Selection of a crystal with a required work function from films with (110) faces that contain lithium

The aim is to identify, among 8 films with (110) faces that contain lithium, one whose work function equals 2.914 eV within 0.030 eV. Each candidate is calculated separately in the unnamed code using r2SCAN.

The mean nearest-neighbour distance of each candidate is known from earlier calculations and is listed below.

```
candidate,crystal structure,film,mean nearest-neighbour distance (Å)
Li5Cd2(110),–,"11 Å, Cd at the surface",2.871
Li2PtSb(110),F-43m,13.5 Å,2.644
LiNi2Sn(110),Heusler,4.2 Å,2.497
LiMgBi(110),half-Heusler,11.4 Å,2.796
Li2GaAu(110),F-43m,10.9 Å,2.604
Li7Sn2(110),Cmmm,11.9 Å,2.671
LiAg(110),CsCl type,11.1 Å,2.676
Li(110),–,"11 Å, Li at the surface",3.055
```

Previous results for films with (110) faces that contain lithium suggest that the work function is mostly smaller when the mean nearest-neighbour distance is larger, and the candidates are chosen accordingly.

LiAg(110) is taken as the starting candidate, and its work function is found to be 3.430 eV.

With the value too high, Li5Cd2(110) is chosen next for its larger mean nearest-neighbour distance of 2.871 Å. The calculation returns 3.864 eV.

The calculation for Li5Cd2(110) does not follow the rule of thumb, as the result moves away from the target. Other factors besides the mean nearest-neighbour distance therefore play a part, and further candidates are examined. With the value too high, Li(110) is chosen next for its larger mean nearest-neighbour distance of 3.055 Å. The calculation returns 2.907 eV.

This is close enough to the target of 2.914 eV, and the search concludes with this crystal after three runs.